Using MACE 0.3.16 with MACE-MPA-0, we calculate the longitudinal speed of sound of 13 crystals of three elements one at a time, until one reaches 4.04 km/s within 0.10 km/s. The following table gives the volume per atom for each candidate, as obtained in earlier calculations.

```
candidate  structure  volume per atom (Å³)
AlCo2Rh         Pmmm                12.351
KGdTe2          R-3m                37.018
Na2GeS3       Cmc2_1                25.660
FeCoNi          I4mm                11.282
Hf3TaC4        Pm-3m                12.159
In4As3P        P-43m                28.873
NbNi2Si2      I4/mmm                12.869
CsAlSe2        Fd-3m                39.781
Al4NiCu         C2/m                13.907
TiTaO4       P-42_1m                11.485
CdCu7O8         P3m1                12.144
Fe2Mo2N       P4/mmm                11.995
Hf2In2O7        C2/m                15.608
```

To choose among the candidates, we use a trend seen in earlier results for crystals of three elements: those with a larger volume per atom mostly show a lower longitudinal speed of sound. The first candidate is KGdTe2, and its longitudinal speed of sound comes out as 3.07 km/s. Since the value is too low, the next candidate should have a smaller volume per atom. We take Na2GeS3, with 25.660 Å³, which gives 4.31 km/s. From a linear estimate based on the last two runs, the target should lie at a volume per atom near 28.133 Å³. The closest candidate left is In4As3P, with 28.873 Å³. Its result is 4.11 km/s. This is close enough to the target, so we have found the crystal in question.